## Tuning the mean nearest-neighbour distance of InAlN2 (P3m1) by thickness of a film with (11-20) faces

Using LDA in VASP, we looked for the thickness of a film with (11-20) faces at which the mean nearest-neighbour distance of InAlN2 (P3m1) comes to 1.8900 Å, allowing a deviation of 0.0001 Å. The available runs are restricted to 4.9, 6.6, 8.2 and 9.8 Å, and intermediate settings were not computed.

Starting at 9.8 Å, we obtain 1.9083 Å. With the first run at an extreme setting giving too high a value, there was only one way to go, and 8.2 Å was run next, giving 1.9053 Å. The last step helped but did not go far enough, so 6.6 Å, further along, came next and gave 1.8900 Å. This meets the target: at 6.6 Å the value is 1.8900 Å, after three runs in total.